Here's a search for the pressure at which Ni2AsI (R3m) has a lattice parameter c of 20.050 Å (tolerance 0.020 Å). All runs are r2SCAN+rVV10, done in VASP. Keep in mind that runs are only possible at 0, 0.5, 1 and 1.5 GPa, so the answer has to be one of those settings.

Starting at 0 GPa, the result is 20.400 Å.

The value so far is too high. Since pressure usually shortens the lattice parameters, the next setting to try is 1 GPa, which gave 20.063 Å. Good enough, as it's inside the tolerance, and the search ends there.